**Selecting from crystals that contain potassium by maximum zone-centre phonon frequency without LO shift**

Among 17 crystals that contain potassium, the search is for one with a maximum zone-centre phonon frequency without LO shift of 460 cm⁻¹ within 20 cm⁻¹, using PET-OMat-S calculations in UPET 0.3.1, one candidate at a time.

Already known for all candidates, the mean atomic mass is listed below.

```
candidate,structure,mean atomic mass (u)
KGdMo2O6,P4/mmm,48.42
K3Au3Bi2,P-6m2,140.77
K3BaSe2Br,P4/mmm,70.35
KGeI3,R3m,98.49
K4Bi3,Cmcm,111.90
KLiS2,P3m1,27.54
K2SnI6,P4/mnc,106.48
RbK3Na4Se4,P-43m,50.88
K2SnPbCl6,P4/mmm,61.68
K4CuP2,R-3m,40.27
K2SnPbBr6,P4/mmm,88.35
CsK3Cl4,R-3m,49.00
KAsS2,R-3m,44.53
KScGa8,C2/m,64.18
K2FeAgH6,P4/mmm,24.80
KPb2Br5,I4/mcm,106.63
KTiAsCl2,P-6m2,46.56
```

For crystals that contain potassium, earlier results point to a link: a higher mean atomic mass usually comes with a lower maximum zone-centre phonon frequency without LO shift. The search uses this as a guide.

A first calculation, for K2SnI6, yields a maximum zone-centre phonon frequency without LO shift of 149 cm⁻¹. This is too low, so a crystal with a lower mean atomic mass is next: K3BaSe2Br, with 70.35 u. It gives 125 cm⁻¹. The result for K3BaSe2Br moved away from the target, against the rule of thumb, so the mean atomic mass is not all that counts. The search continues. With the result too low, K4CuP2 is chosen for its lower mean atomic mass of 40.27 u. It yields 393 cm⁻¹. From a linear estimate through the last two results, the target lies near a mean atomic mass of 32.75 u. The closest remaining candidate is KLiS2, at 27.54 u, which gives 455 cm⁻¹. Its value matches the target of 460 cm⁻¹ within the tolerance, so the search ends here.